Finding one of the crystals of three elements with the wanted mean nearest-neighbour distance

The question for this part of the work was which of 11 crystals of three elements reaches a mean nearest-neighbour distance of 2.887 Å, within 0.030 Å. We answered it with PBEsol calculations in VASP, one candidate after another. Below, each candidate appears with its mean atomic mass, which was available from the outset.

```json
[
  {"candidate": "CsCuCl3", "structure": "P6_3/mmc", "mean atomic mass (u)": 61},
  {"candidate": "Hg3Se2S", "structure": "I-4m2", "mean atomic mass (u)": 132},
  {"candidate": "Y3Ge6N11", "structure": "P4bm", "mean atomic mass (u)": 43},
  {"candidate": "Be2AlRh3", "structure": "P-3m1", "mean atomic mass (u)": 59},
  {"candidate": "Ti3Si3C5", "structure": "Cm", "mean atomic mass (u)": 26},
  {"candidate": "MnHgTe2", "structure": "P-3m1", "mean atomic mass (u)": 128},
  {"candidate": "NaZnP", "structure": "P4/nmm", "mean atomic mass (u)": 40},
  {"candidate": "Ti3NbSi8", "structure": "Pmm2", "mean atomic mass (u)": 38},
  {"candidate": "TiNbC2", "structure": "P-6m2", "mean atomic mass (u)": 41},
  {"candidate": "CrCS", "structure": "Pmn2_1", "mean atomic mass (u)": 32},
  {"candidate": "Ge2SeS", "structure": "P4/mmm", "mean atomic mass (u)": 64}
]
```

For crystals of three elements, previous results indicate that the mean nearest-neighbour distance tends to be larger where the mean atomic mass is higher, and the choice of the next candidate followed this trend.

The search opened with Ti3NbSi8, which gave 2.496 Å. The result was too low. We therefore chose a candidate with a higher mean atomic mass, Ge2SeS with 64 u, and obtained 2.729 Å. With the value below the target, we moved to MnHgTe2, whose mean atomic mass of 128 u is higher, and found 2.866 Å. The search therefore stopped with this crystal as the one being looked for.